### Screening crystals that contain germanium by band gap

We look for a band gap of 3.220 eV, within 0.100 eV, among 12 crystals that contain germanium. One crystal is calculated at a time. The method is LDA, and the program is GPAW. The input structures had been relaxed with HSE06. Below is the mean atomic mass of each candidate, known before the search.

```
candidate,structure,mean atomic mass (u)
Ge3Se5O,P1,70
SrGeTeO6,P312,43
MgGeO3,Cmcm,29
GeO2,P3_121,35
Ge2Bi2Te5,Cm,133
Zn2GeO4,I-42d,38
Lu2GeTe,I-42d,138
Li8GeSnO8,Amm2,21
HfGeN2O,Cc,59
Ge3Se4O2,P1,63
GeO2,Pbcn,35
ZnBeGeSnP4,Ama2,49
```

Earlier results for crystals that contain germanium show a trend. Those with a higher mean atomic mass mostly have a smaller band gap. This trend guides the choice of candidates.

The first crystal tried is Ge3Se5O, with a band gap of 0.948 eV. The value falls short of the target. The search moves to a lower mean atomic mass. Li8GeSnO8 has 21 u and gives 3.280 eV. The result is within the tolerance of the target. This crystal is the answer, found after two runs.